This section determines, by PBEsol calculations in SIESTA, the biaxial strain in the (0001) plane for which the volume per atom of InAlN2 (P3m1) is 13.22 Å³, within 0.01 Å³. Results may be obtained at 0, +0.5, +1 and +1.5 %, but not at intermediate or other settings.

The search begins at 0 %, where the result is 13.04 Å³.

At this stage the result was too low. It is known that stretching a crystal usually gives it more volume. Accordingly, the search moved to +0.5 %, where the calculated value was 13.13 Å³.

A straight line through the last two runs reaches the target at about +1.00 %. The nearest available setting, +1 %, gives 13.22 Å³.

This result lies within the tolerance, and the search ended.